## Finding the biaxial strain in the (001) plane that sets the strain normal to the plane of SrTi2PbO6 (P4/mmm)

This search looks for the biaxial strain in the (001) plane at which the strain normal to the plane of SrTi2PbO6 (P4/mmm) comes to 1.432 %, within 0.100 %. Each run uses LDA in VASP 6.6.1. Only the values -2, -1, +1 and +2 % can be sampled in the calculations.

We start at +1 %. The result is -0.647 %. The value is too low at this point. We moved to -1 %, since a crystal that is stretched in a plane usually gets thinner across it. The new value is 0.690 %. A linear estimate from the last two runs puts the target near -2.1 %. The closest setting is -2 %. It gives 1.423 %. This result lies close enough to the target of 1.432 %. The search stops after three runs.